Shear modulus as a selection criterion for crystals that contain rubidium

Among 11 crystals that contain rubidium we look for a crystal whose shear modulus is 75.2 GPa to within 2.0 GPa. Each candidate is calculated separately with MACE-MPA-0, using MACE. Values of formation energy, known from earlier calculations, are as follows for each candidate.

\begin{tabular}{lrr}
\hline
candidate & structure & formation energy (eV/atom) \\
\hline
Rb4GeO4 & P-1 & -1.7142 \\
RbLiTa2O6 & Pmm2 & -2.7635 \\
Rb3K3Ag2O2 & Pmmm & -0.6038 \\
Rb2KTa3O9 & P3m1 & -2.7494 \\
Rb4CuIrC4 & P-3m1 & 0.0968 \\
Rb3Sr & Cu3Au type & 0.1214 \\
RbKNb2O6 & P4mm & -2.5559 \\
RbOs2Se6 & Fd-3m & -0.1151 \\
RbLiBi2O6 & R3 & -1.2128 \\
RbLi6BiO6 & R-3m & -1.7938 \\
Rb8SiGeO8 & P1 & -1.8884 \\
\hline
\end{tabular}

For crystals that contain rubidium, earlier results suggest that a higher formation energy usually comes with a lower shear modulus, so the choice follows that trend.

First, RbKNb2O6 is calculated, with a shear modulus of 21.9 GPa. A candidate with a lower formation energy should bring the value up. The next one is RbLiTa2O6, whose formation energy is -2.7635 eV/atom, and it gives 75.6 GPa. This crystal is the one sought, and the search ends.